### Matching the mean nearest-neighbour distance of Si2GeC (Cm) to a target through the biaxial strain in the (010) plane

Using GPAW and PBE, we sought the biaxial strain in the (010) plane at which the mean nearest-neighbour distance of Si2GeC (Cm) comes to 2.024 Å, with a tolerance of 0.002 Å. Runs are available only at -3.6, -2.4, -1.2 and 0 %.

The first run, at 0 %, gives 2.042 Å. The current value is too high. Stretching a crystal usually moves its atoms apart, so −2.4 % is the next choice, and it gives 2.017 Å. A linear estimate from the last two runs puts the target at about −1.7 %, so we run the closest setting, −1.2 %, and get 2.029 Å. Between the neighbouring settings −2.4 % and −1.2 % the result passes 2.024 Å, but neither lies within tolerance. The best available is −1.2 %, giving 2.029 Å. A linear estimate places the target at about −1.7 %.